**Setting the pressure of NaI (CsCl type) by volume per atom**

Calculations with PBE in VASP determine at which volume per atom the pressure of NaI (CsCl type) reaches 0.6 GPa, to within 0.1 GPa. Only the settings 31.511, 32.516, 33.516, 33.899, 34.526 and 35.533 Å³ can be computed.

The search starts at 35.533 Å³, which gives -0.8 GPa.

The current value is too low, and a smaller volume means a higher pressure. This points to 34.526 Å³ as the next setting. It gives -0.4 GPa.

Still short of the target after a step in the right direction. Going on to 33.899 Å³ gives -0.2 GPa.

The linear estimate from the last two runs is about 31.39 Å³. The closest setting available is 31.511 Å³, which gives 1.2 GPa.

By a linear estimate the target lies at about 32.53 Å³. The run at 32.516 Å³, the nearest setting, gives 0.6 GPa.

The value falls within the tolerance, and no further runs are needed.